Searching films that contain oxygen for a chosen ionisation energy

Our task is to find a crystal. It should have an ionisation energy of 5.84 eV, within 0.20 eV. The candidates are 13 films that contain oxygen, and we calculate them one by one with HSE06@PBE in GPAW 26.7.0. The crystal structures were relaxed before these calculations. This was done with another method, LDA. We already know the band gap for every candidate from earlier calculations. Here they are.

```
candidate         crystal structure                     film  band gap (eV)
RbLiO(11-20)               P6_3/mmc                    5.1 Å          2.551
MgSiO3(10-11)                   R-3                   15.6 Å          5.154
MgSnO3(11-20)                   R-3                   10.5 Å          3.080
TaAlO4(100)                   I-4m2                    3.8 Å          6.162
CsKO(110)              half-Heusler                    4.7 Å          2.279
Si6SbN5O3(110)                    –  14 Å, Sb at the surface          1.228
Ba2SnO4(001)                 I4/mmm                   13.2 Å          4.056
Li2HfO3(100)                   C2/m                   14.0 Å          6.033
MgZn2O3(11-20)                 P3m1                    9.6 Å          3.446
Zr2TeSO2(100)                  P2_1                   11.6 Å          2.082
CaZrO3(11-20)                  P3m1                    3.5 Å          5.195
SiGeN2O(100)                   P2_1                    4.8 Å          4.356
SrCd2Sn3O9(0001)                  –  15 Å, Sr at the surface          3.227
```

We can use earlier results for films that contain oxygen. In these, a larger band gap usually comes with a higher ionisation energy. So the band gap helps us choose.

Our first choice is Li2HfO3(100). For it we obtain 7.16 eV. This result is too high. So we pick a crystal with a smaller band gap. We choose MgSiO3(10-11), whose band gap is 5.154 eV. It gives 6.89 eV. A linear estimate from the last two results places the target near a band gap of 1.736 eV. The closest remaining candidate is Zr2TeSO2(100), at 2.082 eV, giving 5.75 eV. This is the crystal we were looking for. The search stops here.